Among 12 crystals that contain yttrium, a crystal with a formation energy of -3.30 eV/atom, within 0.10 eV/atom, is sought. Calculations with r2SCAN in the unnamed plane-wave code are carried out for one candidate after another.

The volume per atom of each candidate, known from earlier calculations, is listed in the following table.

| candidate | structure | volume per atom (Å³) |
|---|---|---|
| Y3InN4 | Pm-3m | 14.25 |
| Gd3YSc4O12 | Pm | 12.45 |
| Y2Al2GaInN6 | P1 | 13.54 |
| Y2ScAg3O6 | C2/m | 15.54 |
| YAl3O6 | R3 | 9.60 |
| Y2O3 | Pnma | 12.80 |
| YIn4N5 | C2/m | 13.03 |
| YSc8AlGa2N12 | C2/m | 11.12 |
| ErYCu2 | Heusler | 20.35 |
| Y3InO6 | Pc | 13.62 |
| Y2AlRe2Sb | Amm2 | 21.02 |
| YPd3I2N2 | Cc | 22.64 |

The choice was guided by earlier results for crystals that contain yttrium, in which the formation energy is mostly higher where the volume per atom is larger.

The first candidate is YSc8AlGa2N12, and its formation energy comes out as -1.70 eV/atom.

The last value lies above the target. Moving to a smaller volume per atom, YAl3O6 (9.60 Å³) is calculated, and -3.37 eV/atom is obtained.

The target of -3.30 eV/atom is matched within the tolerance by this crystal, and the search was closed after two runs.